Searching crystals of space group P-4m2 that contain cobalt for a given volume per atom

Which of 9 crystals of space group P-4m2 that contain cobalt has a volume per atom of 11.96 Å³, to within 0.09 Å³? The volume per atom is calculated with LDA in VASP, one candidate at a time. Each candidate's mean atomic mass is known beforehand. The values are as follows.

```
candidate    mean atomic mass (u)
TaNb3Co8                       78
Mg2Co3Ni3C2                    43
FeCoNi3Pt3                    110
La2CoAuSb4                    128
CoNi3PdPt3                    116
MnCoNi3Pt3                    109
Co3Ni3Pt2                      93
Zn3Be3FeCo                     42
MnZn3Be3Co                     42
```

In earlier results for crystals of space group P-4m2 that contain cobalt, the volume per atom was mostly larger where the mean atomic mass was higher. This rule, limited to crystals of space group P-4m2 that contain cobalt, informs the selection.

Starting with Mg2Co3Ni3C2, the result is 10.25 Å³.

That is too low, so next comes a crystal with a higher mean atomic mass: TaNb3Co8, at 78 u. It gives 11.91 Å³.

This is the crystal that was looked for, so the search ends here.